## Si9Pb (I-4): which shear strain between [110] and [001] gave the band gap we were after

We wanted to find the shear strain between [110] and [001] at which Si9Pb (I-4) had a band gap of 0.932 eV, give or take 0.020 eV. For that we ran HSE06@PBE in GPAW. We did not relax the structures in these runs. That had been done beforehand with r2SCAN. Only the settings 0, +1.8, +3.6 and +5.4 % are admissible for the calculations.

Our first try was at 0 %, which came out at 1.004 eV. That first run, at the outermost setting, gave a value that was too high. Nothing lay past it, so we went the other way to +3.6 %, and the result was 0.801 eV.

We drew a straight line through the last two points, which hit the target near +1.3 %. We ran at +1.8 %, the closest setting we had, and got 0.922 eV. That fell inside the tolerance, and we were done after three runs.